Which of 12 crystals of space group I-42d has a band gap of 0.82 eV within 0.07 eV? To answer this, candidates were calculated one after another using LDA as implemented in CP2K 2026.2. The following table lists, for each candidate, the volume per atom established in earlier calculations.

| candidate | volume per atom (Å³) |
|---|---|
| InAlN2 | 12.435 |
| Zn2TeSe | 24.451 |
| CaSiAs2 | 22.778 |
| GaCuS2 | 17.870 |
| Hg2TeSe | 30.913 |
| GaBAs2 | 17.187 |
| GaInAs2 | 24.787 |
| MgSiN2 | 10.442 |
| CdSnP2 | 24.386 |
| SnS2 | 25.032 |
| Cd2TeSe | 30.403 |
| In2SbAs | 30.552 |

Earlier results for crystals of space group I-42d show that those with a larger volume per atom mostly have a smaller band gap, and this trend was used to guide the choice of candidates.

1. Starting with In2SbAs, the calculated band gap is 0.00 eV.
2. Since the result is too low, a candidate with a smaller volume per atom was selected, namely GaInAs2 (24.787 Å³), which gives 0.00 eV.
3. The result is under the target, so we moved to GaCuS2, a crystal with a smaller volume per atom (17.870 Å³). Its value is 0.79 eV.

This is the crystal sought, identified after three runs.